Among 11 crystals of space group Pmmm, I'm looking for one whose mean nearest-neighbour distance comes to 2.1801 Å, within 0.0200 Å. Method: revPBE in SIESTA 5.4.2, one candidate per run. Here is the known mean atomic mass for every candidate:

| candidate | mean atomic mass (u) |
|---|---|
| SrCuSO | 50 |
| Ti3NbSi4 | 44 |
| TiAlCoIr | 82 |
| YAl2InN4 | 39 |
| TiAlCoNi | 48 |
| Al3InN4 | 31 |
| SrCoSO | 49 |
| Na3InO2 | 36 |
| SrNiSO | 49 |
| TiAlCoPt | 82 |
| Y3InN4 | 55 |

Earlier results for crystals of space group Pmmm show that those with a higher mean atomic mass mostly have a larger mean nearest-neighbour distance as well. That guides which candidate to try. Starting with Y3InN4, the calculated mean nearest-neighbour distance is 2.4324 Å. Too high. Going to a lower mean atomic mass, I picked Na3InO2 (36 u), which gives 2.3284 Å. That's too high, so next is a crystal with a lower mean atomic mass: Al3InN4, at 31 u. It gives 2.0724 Å. Nothing found after three runs. The goal was 2.1801 Å, and the results point to a mean atomic mass somewhere between 31 u and 36 u. No candidate left to try sits in that range. The nearest value came from Al3InN4, with 2.0724 Å.